Searching among crystals that contain cobalt for a wanted longitudinal speed of sound

Here we search 10 crystals that contain cobalt for one with a longitudinal speed of sound of 5.859 km/s, with a tolerance of 0.050 km/s. Each step is a PBEsol calculation in the unnamed code for a single candidate. Before we start, it helps to look at the mean nearest-neighbour distance of each candidate, which is known from earlier calculations.

```
candidate   structure  mean nearest-neighbour distance (Å)
TiCoAg2          P4mm                               2.5878
FeCo8Ni3        P-31m                               2.4500
CoRu             Cmcm                               2.3923
AlCo2Ge2        P-3m1                               2.3721
Ti6CoNi2W3       Cmmm                               2.6210
TiCo2Mo          Cmmm                               2.5760
Mn4Co3Ni       P4/mmm                               2.4443
Mn4Co3Pt       P4/mmm                               2.4729
Nb6CoRh          Pm-3                               2.5922
Mn4Co3Pd       P4/mmm                               2.4741
```

For crystals that contain cobalt, earlier results suggest that a larger mean nearest-neighbour distance usually goes with a lower longitudinal speed of sound. This helps us decide which candidate to try. Starting with TiCoAg2, we get a longitudinal speed of sound of 4.567 km/s. The result is below the target. Following the rule of thumb, we move to a smaller mean nearest-neighbour distance and choose AlCo2Ge2 (2.3721 Å), which gives 5.905 km/s. This is within the tolerance of the target, so this crystal is the one we were looking for.